For ZnCu2GeS4 (I-4) we search for the strain along [110] under uniaxial stress that gives a volume per atom of 18.436 Å³ within 0.010 Å³. Each run is an r2SCAN calculation in VASP 6.6.1. Only -3, -2, -1 and 0 % are available as settings for a run.

We start at 0 % and get 18.518 Å³. The value so far is too high. Since stretching a crystal usually gives it more volume, the next setting to try is -1 %, which gives 18.440 Å³. This is close enough to the target of 18.436 Å³, and the search stops after two runs.